The question is which biaxial strain in the (0001) plane brings the density of Si5Ge2Sn (P3m1) to 3.479 g/cm³, within 0.008 g/cm³. Calculations with GFN1-xTB in tblite 0.8.0 answer it. The available settings are -1.6, -0.8, 0, +0.8 and +1.6 %. No others can be run.

First setting: 0 %. Result: 3.567 g/cm³. The value so far is too high. It is known that stretching a crystal usually lowers its density. This points to +0.8 %. The run there gave 3.526 g/cm³. A straight line through the last two results points to roughly +1.72 %. The next run uses +1.6 %, the nearest setting. It yields 3.484 g/cm³. The target is met at +1.6 %, with 3.484 g/cm³. In total, three runs were needed.

For reference, each run from the steps above is listed here in sequence.

```
strain (%)  density (g/cm³)
0                     3.567
0.8                   3.526
1.6                   3.484
```